### A wanted effective electron mass sought among crystals of space group P3m1

To identify which of 12 crystals of space group P3m1 reaches an effective electron mass of 0.179 mₑ, within 0.010 mₑ, the candidates are calculated in turn with r2SCAN+D4 in VASP.

Earlier calculations give the following values of the minimum direct gap for the candidates.

```
candidate  minimum direct gap (eV)
Zn2NCl                         0.3
Al4TeSeS2                      1.8
MgZn3Te4                       1.9
Al2SbP                         0.7
In4TeSeS2                      0.7
Zn2BrN                         0.4
Al2SbAs                        0.8
MgZn3S4                        2.9
MgZn3Se4                       2.1
NaInCl4                        0.8
In2Se2S                        1.0
Zn2IN                          0.6
```

Earlier results for crystals of space group P3m1 show that a larger minimum direct gap mostly goes with a larger effective electron mass. This is used to guide the choice.

For Al4TeSeS2, taken first, the effective electron mass is found to be 0.496 mₑ.

Too high a value is obtained, so the search moves to a smaller minimum direct gap. For Zn2NCl, with 0.3 eV, the result is 0.107 mₑ.

The last two results, joined by a straight line, suggest a minimum direct gap of about 0.6 eV. Among those left, Zn2IN (0.6 eV) is closest, and it gives 0.107 mₑ.

The result falls short of the target, and a candidate with a larger minimum direct gap is therefore chosen, namely In2Se2S (1.0 eV). It yields 0.250 mₑ.

This is too high, so a crystal with a smaller minimum direct gap is taken next: Al2SbP, with 0.7 eV. It gives 0.185 mₑ.

The target is met by this crystal, so no further candidates are examined.